Finding the biaxial strain in the (100) plane that gives Na2BrF (Pmmn) a wanted band gap

For Na2BrF (Pmmn), we look for the biaxial strain in the (100) plane that brings the band gap to 3.306 eV, within 0.010 eV. Each setting is calculated with PBEsol, using VASP 6.6.1. These values rest on structures relaxed earlier with PBE. The calculations are limited to -2.4, -1.6, -0.8 and 0 %, and no other settings are possible.

At 0 % the result is 3.143 eV.

First run: extreme setting, value too low. Only the settings on one side remain, so -1.6 % comes next. Result: 3.308 eV. The result falls within the tolerance. No further runs are needed.